Using PBEsol in VASP 6.6.1, the effective electron mass is calculated for candidates from a set of 11 crystals of space group P4/m, one after another, until one reaches 0.468 mₑ within 0.010 mₑ. From earlier calculations, the minimum direct gap is known for every candidate. The values are shown below.

| candidate | minimum direct gap (eV) |
|---|---|
| HfCd2SnO6 | 1.3 |
| Na2TaNbO6 | 2.3 |
| Cs2SnPbBr6 | 1.0 |
| Cs2ZnSnI6 | 1.3 |
| Sr2ZrSnO6 | 3.8 |
| Li2WSnO6 | 2.5 |
| Sr2HfTiO6 | 2.6 |
| Sr2TiSnO6 | 3.2 |
| Cs2SnPbCl6 | 1.3 |
| Li2TiWO6 | 1.9 |
| Li2NbSbO6 | 2.3 |

Earlier results for crystals of space group P4/m indicate that the minimum direct gap and the effective electron mass mostly rise together. Candidates with a larger minimum direct gap are therefore expected to have a larger effective electron mass. For the first candidate, Na2TaNbO6, the calculated effective electron mass is 0.412 mₑ. The result lies below the target, so the search turns to Li2WSnO6, whose minimum direct gap of 2.5 eV is larger. Its calculated value is 0.396 mₑ. The calculation for Li2WSnO6 does not follow the expected trend and takes the result further from the target. This indicates that more than the minimum direct gap is involved, and the search carries on. Since the result is below the target, a crystal with a larger minimum direct gap is chosen next. This is Sr2TiSnO6, whose minimum direct gap is 3.2 eV, and its result is 0.468 mₑ. This is close enough to the target of 0.468 mₑ, and the search among the crystals ends here.